I looked for the biaxial strain in the (0001) plane at which Sc3Al2N5 (R-3m) has a density of 4.51 g/cm³, allowing 0.02 g/cm³ either way, and used PBEsol in VASP 6.6.1 for every run. Runs can be done at -4.5, -3, -1.5 and 0 % and at no other setting.

I began with a run at 0 % and got 4.28 g/cm³. At this point the result was too low. It is known that stretching a crystal usually lowers its density, and that told me which side to search on. The next setting was −1.5 %, with a result of 4.39 g/cm³. The last two runs put the target at about −3.1 % on a straight line. At −3 %, the nearest available setting, I got 4.50 g/cm³. Since this lies within the tolerance, no further runs were needed. The search took three runs in total.